## Finding the pressure at which KLaHfTiO6 (F-43m) reaches a wanted density

The task is to find the pressure that brings the density of KLaHfTiO6 (F-43m) to 6.65 g/cm³ within 0.01 g/cm³. I use r2SCAN in GPAW 26.7.0 for each run. For the calculations, I am limited to 0, 2, 4, 6 and 8 GPa.

At 0 GPa I obtain 6.46 g/cm³. So far the value is too low. From physics, pressure raises the density. I therefore continue with 2 GPa, and the result is 6.52 g/cm³. A straight line through the last two runs reaches the target at about 6.3 GPa. The nearest available setting is 6 GPa, which gives 6.65 g/cm³. The result lies within the tolerance, and I end the search.